Calculations with MACE-MPA-0 in MACE 0.3.16 serve to locate the biaxial strain in the (001) plane at which TiNbO4 (I-4m2) reaches a density of 4.546 g/cm³, within 0.008 g/cm³. The available settings were limited to -1.2, 0, +1.2 and +2.4 %.

With the setting at 0 %, the first result is 4.532 g/cm³. It is known that stretching a crystal usually lowers its density. With the current value too low, this points to −1.2 %, and the result there is 4.572 g/cm³. Between −1.2 % and 0 %, two neighbouring settings, the result passes through 4.546 g/cm³, but neither one lies within the tolerance. The nearest result is 4.532 g/cm³ for 0 %. A straight line between them would reach the target at roughly −0.4 %.